At what share of Se replaced by Sb does TaSe2 (P6_3/mmc) reach a lattice parameter c of 13.140 Å, within 0.040 Å? Calculations with r2SCAN+D3(BJ) in the unnamed code can answer that, as follows. Of all the settings one might want, only 0, 2.78, 6.25 and 25 % can actually be computed.

A first run at 0 % comes out at 12.978 Å.

The first run used a setting at one end of the range, and its value came out too low. That leaves only the settings on one side, so the next run uses 6.25 %. It gives 13.151 Å.

That is within the tolerance, so 6.25 % is the answer, with a value of 13.151 Å. The search took two runs.